Among 12 crystals that contain palladium, the aim is to find one whose elastic constant C13 is 92.48 GPa, within 3.00 GPa. Each candidate is calculated in turn with SevenNet-l3i5 using SevenNet.

Earlier calculations give the volume per atom of each candidate, as listed below.

```
candidate    structure  volume per atom (Å³)
Zr3Cu3PdSi2      P-62m                  16.0
TiPd4Ge          P-6m2                  15.4
NiPdGe           P-62m                  13.9
Mn2AgPdAs2       P-4m2                  16.6
Zr3CuPd3Si2      P-62m                  16.8
Ni3PdPt2Si6       P4mm                  13.1
InAuPdSn          P3m1                  22.1
VFeNi3Pd3        P-4m2                  12.9
EuAl9NiPd        P-6m2                  18.2
Pd4GePb          P-6m2                  16.9
Ho2ZnPd         P4/mmm                  22.0
AgPd2Sn            R3m                  17.4
```

For crystals that contain palladium, earlier results suggest that the elastic constant C13 is mostly lower where the volume per atom is larger. The choice of candidates follows this trend.

The first candidate is Ni3PdPt2Si6, with an elastic constant C13 of 167.80 GPa. The result is above the target. The next candidate, EuAl9NiPd, has a larger volume per atom of 18.2 Å³ and gives 63.00 GPa. Joining the last two results with a straight line points to a volume per atom of roughly 16.8 Å³. Of those left, Zr3CuPd3Si2, at 16.8 Å³, is nearest. It gives 134.01 GPa. On a straight line through the two latest results, the target corresponds to a volume per atom near 17.6 Å³. Next is AgPd2Sn, the closest of those left at 17.4 Å³. It gives 93.31 GPa. With this result the target is met, and the search among the crystals is complete.